The search covers 10 crystals that contain potassium. The goal is a band gap of 2.3 eV, within 0.1 eV. Each candidate is calculated in turn with LDA in CP2K 2026.2. Earlier calculations give the formation energy for each candidate. They are listed below.

| candidate | structure | formation energy (eV/atom) |
|---|---|---|
| KHgSb | P6_3/mmc | -0.398 |
| KSnP | P6_3mc | -0.387 |
| KNaZrN2 | P-4m2 | -0.700 |
| KCdHCO3 | P-6m2 | -1.382 |
| CsKSI3Br3 | R3m | -1.123 |
| KScTe2 | R-3m | -1.340 |
| RbKAl2Br8 | Cmmm | -1.587 |
| K2MgZnF6 | Fm-3m | -3.106 |
| CsKTe | half-Heusler | -1.030 |
| KScTi2O6 | Amm2 | -3.257 |

Earlier results on crystals that contain potassium give a trend. Where the formation energy is higher, the band gap is mostly smaller. The choice of candidate follows it. The first candidate is KCdHCO3. Its band gap comes out at 1.2 eV. This is below the target. A candidate with a lower formation energy is needed, and RbKAl2Br8 (-1.587 eV/atom) is chosen. It gives 2.3 eV. Its value meets the target of 2.3 eV. This is the crystal that was looked for.